# A crystal with a chosen minimum direct gap among crystals of space group R3

Among 11 crystals of space group R3, one with a minimum direct gap of 3.94 eV is sought. The tolerance is 0.20 eV. Candidates are calculated one after the other with WC in SIESTA 5.4.2.

Known values of the mean atomic mass for the candidates are these.

```
candidate   mean atomic mass (u)
ScAlGaInS6                 44.88
HfCd2SnO6                  61.80
Al3GaSe6                   62.45
Y2ScAlO6                   34.57
Al3GaS6                    34.30
HfZn2SiO6                  43.33
ZnCd5Te6                  116.09
Zn4CdGeO6                  45.21
ScGa2InS6                  49.16
NaLiBi2O6                  54.39
Al3GaO6                    24.67
```

Earlier results cover crystals of space group R3. In them, a smaller minimum direct gap usually accompanies a higher mean atomic mass. That trend guides which candidate comes next. The search starts with Al3GaSe6. The result is 0.75 eV. The value falls short. A lower mean atomic mass should help. Al3GaO6 has 24.67 u and gives 4.61 eV. Drawn straight through the last two results, the line meets the target near 31.23 u in mean atomic mass. Al3GaS6 comes nearest of the rest, at 34.30 u. The value is 2.10 eV. In total, three runs were made. None produced the wanted crystal. Judging by the results and the guiding rule, the mean atomic mass sought lies between 24.67 u and 34.30 u. No remaining candidate has a mean atomic mass in that span. The closest value, 4.61 eV, belongs to Al3GaO6.